At what biaxial strain in the (001) plane does the volume per atom of KNa3Ga6 (I4mm) reach 24.67 Å³, to within 0.10 Å³? We answer this with calculations using PET-MAD-S 1.6 in UPET. Runs are available only at -3, -1.5, 0, +1.5 and +3 %, and no intermediate settings may be used.

Our first run is made at 0 %, and it gives 24.18 Å³.

At this stage the value is too low. It is known that stretching a crystal usually gives it more volume, and so the setting +3 % should bring the value closer to the target. The run gives 25.21 Å³.

The straight line through the two latest runs meets the target at about +1.4 %. Taking the nearest available setting, +1.5 %, we find 24.68 Å³.

This falls within the tolerance, and with it the search ends after three runs in all.

The table below lists all the runs described above, in the order in which they were made.

```
strain (%)	volume per atom (Å³)
0	24.18
3	25.21
1.5	24.68
```